Target: a mean nearest-neighbour distance of 1.9660 Å for HfTiO4 (P2_1/m), within 0.0009 Å. The setting varied is strain along [010] under uniaxial stress, and the mean nearest-neighbour distance is calculated with SevenNet-l3i5+D3(BJ) using SevenNet. Only the following settings can be checked: 0, +1.2, +2.4 and +3.6 %.

Run 1 was made at +3.6 % and gave 1.9544 Å. Too low at the extreme setting means every candidate left lies on one side of it. The next run uses +1.2 % and returns 1.9661 Å. Since this is within tolerance, the search ends after two runs. An exact value of 1.9660 Å would correspond to roughly +1.22 %, interpolated between runs.